## A target volume per atom among crystals that contain tin

Among 14 crystals that contain tin, the aim is to find one with a volume per atom of 29.984 Å³, within 0.700 Å³. The volume per atom is calculated with PET-MAD-S 1.6+D3(BJ) in UPET, one candidate at a time. The following table gives the known mean atomic mass of each candidate.

| candidate | structure | mean atomic mass (u) |
|---|---|---|
| Zr2TiSnN4Cl4 | Fmm2 | 45.6 |
| ZrSnO4 | Cmmm | 45.7 |
| HfSnS4 | Imma | 70.9 |
| ZrSnSe3S | Cm | 79.8 |
| ZnSnPbSe4 | I-4 | 101.0 |
| Pt3SnS8 | P-3m1 | 80.0 |
| Na8Ti3SnO12 | C2 | 26.6 |
| ZrSnS4 | Imma | 56.4 |
| HfSi3GeSnN8 | Pm | 40.4 |
| ZnSnN2 | Pna2_1 | 53.0 |
| SnSeS | P2/m | 76.6 |
| Sn4SeS7 | Pm | 64.9 |
| Zr4Hf3SnS16 | C2/m | 63.8 |
| Cs4TiSnCl12 | P4/mmm | 62.4 |

Earlier results for crystals that contain tin show that a higher mean atomic mass mostly goes with a larger volume per atom. This trend guides the choice of candidates. First, Zr4Hf3SnS16 is examined. Its volume per atom is 22.694 Å³. The value falls short of the target, so the search moves to a higher mean atomic mass. The next candidate, ZrSnSe3S, has 79.8 u. It yields 25.413 Å³. The target lies above this value. The next crystal should have a higher mean atomic mass, and ZnSnPbSe4, at 101.0 u, is chosen. Its result is 30.650 Å³. This is the crystal that was looked for. No further candidate needs to be examined.